**Finding the thickness of a hydrogen-capped film with (001) faces that gives SiGe (Pmma) the ionisation energy we want**

The question here is simple: which thickness of a hydrogen-capped film with (001) faces gives SiGe (Pmma) an ionisation energy of 4.267 eV, to within 0.030 eV? We answer it step by step with LDA calculations in CP2K 2026.2. We are limited to a fixed set of settings here, namely 5.5, 11, 16.5 and 22 Å, so no other values can be chosen.

A first run at 16.5 Å returns 4.372 eV. We are above the target, and we cannot tell from one result which way to go. A run at 22 Å gives 4.288 eV. That meets the target: at 22 Å the value is 4.288 eV.